Finding the biaxial strain in the (010) plane that gives Si3Ge2SnC2 (Cm) the right mean nearest-neighbour distance

Calculations with PBE in GPAW 26.7.0 are used to track down the biaxial strain in the (010) plane at which the mean nearest-neighbour distance of Si3Ge2SnC2 (Cm) comes to 2.0932 Å, allowing a margin of 0.0009 Å. Because runs can only be performed at -1, -0.5, 0, +0.5 and +1 %, the question comes down to choosing among these settings.

At 0 %, the opening run comes out at 2.0888 Å. So far the result is too low. Physics offers a guide here: stretching a crystal usually moves its atoms apart. Following that hint, the next run uses +1 % and yields 2.0978 Å. On a linear estimate, the target lies at about +0.49 %. The nearest setting that can be used is +0.5 %, and it gives 2.0934 Å. This result is close enough to the target of 2.0932 Å, and the search stops.